**Setting the density of CaZnCdS3 (P3m1) through the biaxial strain in the (0001) plane**

We search for the biaxial strain in the (0001) plane that brings the density of CaZnCdS3 (P3m1) to 3.459 g/cm³ ± 0.008 g/cm³. All runs use vdW-DF-C09 in SIESTA 5.4.2. Runs are possible only at -2, -1, 0, +1 and +2 %.

First run: 0 %, giving 3.501 g/cm³. So far the value is too high. We know that stretching a crystal usually lowers its density. The search therefore moves to +2 % and obtains 3.424 g/cm³. Drawing a straight line through the last two results gives about +1.1 %. At +1 %, the nearest setting, the result is 3.461 g/cm³. This lies within the tolerance. The search stops here, after three runs.

The full list of runs is given below, in run order.

```
strain (%)  density (g/cm³)
0                     3.501
2                     3.424
1                     3.461
```